Among 11 crystals of two elements, we look for one whose mean nearest-neighbour distance equals 2.814 Å within 0.020 Å. GPAW 26.7.0 calculates the mean nearest-neighbour distance at the WC level for one candidate at a time. We have the mean atomic mass for all candidates in advance, as listed here.

| candidate | structure | mean atomic mass (u) |
|---|---|---|
| AlP | P6_3/mmc | 29 |
| TaC | zinc blende | 96 |
| Si3As4 | P-43m | 55 |
| Cu3Pd | Cu3Au type | 74 |
| PdTe | NiAs type | 117 |
| Mg3Bi2 | P-3m1 | 98 |
| Nb4W5 | P-3m1 | 143 |
| CoGe | CsCl type | 66 |
| Si3Pb | R3m | 73 |
| CeS | rock salt | 86 |
| ZnIn | CsCl type | 90 |

For crystals of two elements, earlier results link a higher mean atomic mass to a larger mean nearest-neighbour distance in most cases, and the search follows this trend.

First, Cu3Pd yields 2.594 Å. The result falls short of the target. We move to a higher mean atomic mass and take Mg3Bi2 (98 u), which yields 2.957 Å. A straight line through the last two results puts the target at a mean atomic mass of about 89 u. The closest remaining candidate is ZnIn, at 90 u, and it gives 2.975 Å. Contrary to the guiding rule, ZnIn lands further from the target. The mean atomic mass does not decide the outcome alone, and we go on. To bring the value down, we pick a crystal with a lower mean atomic mass, CeS at 86 u. It gives 2.810 Å. This crystal meets the target of 2.814 Å, so the search ends after four runs.